Choosing the biaxial strain in the (010) plane that gives TaWMo2S8 (Imm2) a wanted mean nearest-neighbour distance

This search concerns TaWMo2S8 (Imm2) and its mean nearest-neighbour distance. The target is 2.4278 Å, with a tolerance of 0.0010 Å. The setting to vary is the biaxial strain in the (010) plane, and the runs use r2SCAN+D3(BJ) in the unnamed plane-wave code. We can run calculations at the following settings only: 0, +1.2, +2.4 and +3.6 %.

The search starts at 0 %. The result is 2.4106 Å. At this point the value is too low. The relevant fact is that stretching a crystal usually moves its atoms apart. This points to +1.2 % as the next setting. The run gives 2.4192 Å. A straight line through the last two runs reaches the target at about +2.4 %. The nearest available setting is +2.4 %. It gives 2.4282 Å. This is within the tolerance of the target. The search stops here.